# Share of Si replaced by Sn needed to reach a target density in TiSi3O8 (P3m1)

Using PBE+U in SIESTA, we determine at which share of Si replaced by Sn the density of TiSi3O8 (P3m1) comes to 1.873 g/cm³, within 0.030 g/cm³. Calculations are available only at the following settings: 0, 33.3, 66.7 and 100 %.

The first run, at 66.7 %, gives 2.380 g/cm³. Too high so far. A second point is needed to see the direction, and the run at 100 % gives 2.515 g/cm³. The direction was wrong. A run on the opposite side, at 33.3 %, gives 2.163 g/cm³. The direction was right but the step too short. A run further on, at 0 %, gives 1.853 g/cm³. That result is close enough to the target of 1.873 g/cm³, and no further runs are needed.